We determine the strain along [11-20] under uniaxial stress at which the density of Zn5Te2Se2S (R3m) reaches 5.24 g/cm³ within 0.01 g/cm³, using PET-MAD-S 1.6 calculations in UPET 0.3.1. Runs are available at -1.2, 0, +1.2 and +2.4 % and at no intermediate values.

Starting from 0 %, the result is 5.27 g/cm³. Physical reasoning sets the next step: stretching a crystal usually lowers its density. As the value is too high, the search continues at +1.2 % and obtains 5.24 g/cm³. This lies within the tolerance of the target, so the search ends after two runs.